Calculations with r2SCAN+rVV10 in the unnamed code tell us at which pressure the Fermi velocity of Ti2CN (R-3m) equals 6.385 ×10⁵ m/s within 0.010 ×10⁵ m/s. Only the settings 0, 2.5, 5, 7.5 and 10 GPa are available for a run, and the search stays within them.

At 0 GPa, the first calculation yields 6.277 ×10⁵ m/s. The search starts at the end of the available range, but the value there is too low. As a result, every remaining candidate lies on one side, and 5 GPa comes next. It yields 6.384 ×10⁵ m/s. The search ends here, since the result matches 6.385 ×10⁵ m/s within the tolerance.